Candidates are taken from 12 crystals that contain silicon and calculated one by one with ABINIT at the PBE+D3(BJ) level, until one has a minimum direct gap within 0.100 eV of 0.690 eV. Before the property calculations, each structure was relaxed with PBEsol.

Mean atomic mass is already known for each candidate:

```json
[
  {"candidate": "Si2PbN4 (Cc)", "mean atomic mass (u)": 46},
  {"candidate": "SnSiO4 (P6_3)", "mean atomic mass (u)": 35},
  {"candidate": "SiSnC2 (R3m)", "mean atomic mass (u)": 43},
  {"candidate": "ZnSiN2 (R3m)", "mean atomic mass (u)": 30},
  {"candidate": "Si2GeN4 (Cc)", "mean atomic mass (u)": 26},
  {"candidate": "SiGeO4 (P6_3)", "mean atomic mass (u)": 27},
  {"candidate": "Si3Sn2C5 (R3m)", "mean atomic mass (u)": 38},
  {"candidate": "SiPbC2 (R3m)", "mean atomic mass (u)": 65},
  {"candidate": "Si3N4 (I-43d)", "mean atomic mass (u)": 20},
  {"candidate": "SiO2 (rutile)", "mean atomic mass (u)": 20},
  {"candidate": "SiO2 (fluorite)", "mean atomic mass (u)": 20},
  {"candidate": "Si3N4 (Fd-3m)", "mean atomic mass (u)": 20}
]
```

In earlier results for crystals that contain silicon, mean atomic mass and minimum direct gap mostly move in opposite directions: a higher mean atomic mass means a smaller minimum direct gap. This informs which candidate is tried.

1. SiO2 (fluorite) is calculated first. Result: 2.114 eV.
2. The result exceeds the target. The next choice, SnSiO4, has a higher mean atomic mass of 35 u and gives 3.136 eV.
3. SnSiO4 does not follow the rule of thumb: its result lies further from the target. Mean atomic mass alone does not determine the outcome. Since the value is above the target, SiPbC2 is chosen for its higher mean atomic mass (65 u). Result: 0.774 eV.

The result matches 0.690 eV, so this crystal is the one sought. The search ends after three runs.